## Searching crystals that contain titanium for a target volume per atom

Using CHGNet 0.3.0 in the chgnet package, we calculate the volume per atom of 12 crystals that contain titanium one at a time until we find one that reaches 23.025 Å³ within 0.300 Å³.

The table below lists the mean atomic mass of every candidate, which is known in advance.

| candidate | mean atomic mass (u) |
|---|---|
| Li2TiO3 (C2/c) | 18 |
| BaSrHfTiO6 (F-43m) | 55 |
| TiSi2O6 (C222) | 22 |
| TiWO5 (Amm2) | 45 |
| Sr2ZrTiO6 (P4mm) | 41 |
| TiWC2 (R-3m) | 64 |
| ZrTi3N4 (Cmmm) | 36 |
| Ti4H5 (P-42m) | 22 |
| TiSe2 (rutile) | 69 |
| BaNaTiBiO6 (F-43m) | 51 |
| TiGeO4 (Pmn2_1) | 31 |
| TiCoSi (P-62m) | 45 |

Within crystals that contain titanium, earlier results show that a larger volume per atom is mostly found together with a higher mean atomic mass, and we let this guide the choice. Our first choice is TiGeO4, for which we obtain 10.223 Å³. To raise the result, a candidate with a higher mean atomic mass is selected: TiSe2 (69 u), giving 23.139 Å³. Since this is within the tolerance of the target, this crystal is the one we were looking for.